Goal: among 16 crystals of three elements, find one whose effective electron mass is 0.084 mₑ within 0.020 mₑ. Calculations use r2SCAN in the unnamed code, one crystal at a time.

For each candidate, the minimum direct gap is known from earlier calculations:

| candidate | minimum direct gap (eV) |
|---|---|
| HfSnS4 (I-4) | 2.05 |
| La3Au3As4 (I-43d) | 0.79 |
| Al4P3N (R3m) | 0.87 |
| Li8Se3O (Pm-3m) | 2.99 |
| Zn2HgSe3 (P1) | 0.90 |
| Zr3Ge3N8 (R-3m) | 1.92 |
| AlAuTe2 (I-42d) | 0.73 |
| Ga3InN4 (P3m1) | 1.09 |
| Y2InN3 (P-3m1) | 2.36 |
| Al4Bi2O9 (Pbam) | 3.32 |
| AlInO3 (I4/mcm) | 1.38 |
| Ag2SiTe3 (Cmc2_1) | 0.91 |
| Zn3Hg2Se5 (Imm2) | 0.60 |
| Al3Ga4Sb7 (R3m) | 0.74 |
| Ga4In3P7 (R3m) | 1.20 |
| YAlO3 (P6_3/mmc) | 4.70 |

In crystals of three elements, a larger effective electron mass mostly goes with a larger minimum direct gap, according to earlier results. This guides the search.

The first candidate is Ga4In3P7. Its effective electron mass comes out as 0.112 mₑ.

The value is above the target. We move to a smaller minimum direct gap and try Ga3InN4 (1.09 eV), which gives 0.137 mₑ.

Ga3InN4 goes the wrong way, against the rule of thumb. The minimum direct gap alone does not decide the result. Since the result is too high, the next candidate has a smaller minimum direct gap: La3Au3As4, at 0.79 eV, giving 0.196 mₑ.

Against the rule of thumb, La3Au3As4 moves away from the target. The minimum direct gap is not all that matters. Since the result is too high, the next candidate has a smaller minimum direct gap: Zn3Hg2Se5, at 0.60 eV, giving 0.065 mₑ.

The result meets the target of 0.084 mₑ, so this is our crystal.